**Finding a crystal with a given density among crystals of space group R-3m**

Among 12 crystals of space group R-3m, we looked for a crystal whose density came to 10.50 g/cm³, to within 0.30 g/cm³, running PW91 in VASP for one candidate at a time.

What we knew going in was the mean atomic mass of each candidate, shown below.

```
candidate  mean atomic mass (u)
CoPd                       82.7
K2ZnS2O6                   27.6
Sb                        121.8
FePd                       81.1
InCuO2                     52.6
LaPt2Si                   139.3
LaCo2Si                    71.2
LiAlO2                     16.5
CoRh                       80.9
MgGeN2                     31.2
Y2C                        63.3
Cs2Ga2SO3                  60.7
```

We relied on a trend from earlier results for crystals of space group R-3m: a higher mean atomic mass mostly came with a higher density.

1. The first candidate was FePd, and its density came out as 9.67 g/cm³.
2. With the result below the target, we chose CoPd, which had a higher mean atomic mass at 82.7 u, and got 10.25 g/cm³.

That matched 10.50 g/cm³, which made this the crystal we had been after.